The task is to find the biaxial strain in the (111) plane for which the strain normal to the plane of ZnCd3O4 (P-43m) equals -0.46 %, allowing 0.10 %. Runs are done with PBE in Quantum ESPRESSO. Only -1, -0.5, +0.5 and +1 % can be run, and nothing else is available.

The first calculation, at -0.5 %, comes out at 0.45 %. +0.5 % next, because the value is too high and a crystal that is stretched in a plane usually gets thinner across it. Result: -0.52 %. This is close enough to -0.46 %, so the search ends here, after two runs.